The task is to find, among 14 crystals of space group P3m1, one whose bulk modulus is 111 GPa to within 4 GPa. Each candidate is calculated in turn with PET-OMAD-S in UPET.

For each candidate, the volume per atom is known from previous calculations. We list these values first.

| candidate | volume per atom (Å³) |
|---|---|
| Al3SbAsP | 23.9 |
| Si5Ge4Sn3C4 | 17.4 |
| TiAlCu | 14.3 |
| CdSnTeSe | 32.9 |
| Ga3SbP2 | 22.7 |
| GaAuPdSb | 19.5 |
| Zn3HgTe2Se2 | 26.7 |
| Sc2AlGaN4 | 12.5 |
| AlIn2N3 | 13.8 |
| AlGaIn4Sb6 | 32.6 |
| Al2InAs2P | 23.7 |
| In3AsP2 | 26.3 |
| AlIn3Sb4 | 33.1 |
| Mg3Cd3Se5S | 26.5 |

We can use what is known about crystals of space group P3m1. In earlier results, those with a larger volume per atom mostly had a lower bulk modulus, and we choose the next candidate accordingly. For AlGaIn4Sb6, our first candidate, the calculation gives 44 GPa. Since we are below the target, we move to a smaller volume per atom. The candidate is GaAuPdSb (19.5 Å³), and it gives 106 GPa. The linear estimate gives a volume per atom of about 18.4 Å³. The nearest candidate left is Si5Ge4Sn3C4, whose volume per atom is 17.4 Å³, and its result is 97 GPa. This is a reminder that volume per atom is only a guide. The result for Si5Ge4Sn3C4 went the wrong way, and the search goes on. We fell short, so next comes TiAlCu, whose volume per atom of 14.3 Å³ is smaller. Its result is 111 GPa. This crystal is the one we were looking for, since its result lies within the tolerance of the target.